The aim was to find the pressure at which the lattice parameter a of LaFeO3 (R-3c) reached 5.6393 Å, within 0.0040 Å. Each run was a SevenNet-0 calculation in SevenNet. Only 0, 2, 4 and 6 GPa were available as settings for the runs.

The first run, at 2 GPa, gave 5.6307 Å.

The last value was too low. The next setting, 0 GPa, was taken from the side indicated by the fact that pressure usually shortens the lattice parameters, and the run gave 5.6521 Å.

No setting met the target. The target of 5.6393 Å lay between the results for the neighbouring settings 0 GPa and 2 GPa, but neither result was within the tolerance. The closest was 2 GPa, with 5.6307 Å. A straight line between the two results reaches the target at about 1.2 GPa.